Using PBEsol in GPAW, I calculate the formation energy of one candidate at a time until one of 13 crystals that contain iron reaches -0.8455 eV/atom, within 0.0400 eV/atom.

The table shows the mean nearest-neighbour distance of the candidates, taken from earlier calculations.

| candidate | structure | mean nearest-neighbour distance (Å) |
|---|---|---|
| NbFeB | P-62m | 2.26 |
| Fe2CoIr | Cmmm | 2.43 |
| MnFeB8 | P2/m | 1.76 |
| Fe2GeP | P-6m2 | 2.29 |
| MnFe6Ni | P4/mmm | 2.43 |
| FeSnPb2O6 | P4/mmm | 2.08 |
| NbFeCo3Cu3 | P-4m2 | 2.50 |
| Fe2Co2Ni7Cu | P-4m2 | 2.44 |
| Fe3Ni3Se4 | Cm | 2.36 |
| CeFeSi | P4/nmm | 2.51 |
| MnFeW2Si4 | Pmc2_1 | 2.39 |
| FeO | rock salt | 2.13 |
| FeMoB2 | Pmc2_1 | 1.99 |

Earlier results on crystals that contain iron link a larger mean nearest-neighbour distance to a higher formation energy in most cases, and I rely on that when picking candidates.

First I calculate FeSnPb2O6, which gives -1.2750 eV/atom.

That is too low, so I turn to a crystal with a larger mean nearest-neighbour distance: Fe2GeP, whose mean nearest-neighbour distance is 2.29 Å. It gives -0.2887 eV/atom.

If I draw a straight line through the last two results, the target falls at a mean nearest-neighbour distance of about 2.17 Å. The closest remaining candidate is FeO, at 2.13 Å, and it yields -0.8484 eV/atom.

This candidate is the one I wanted, found after three runs.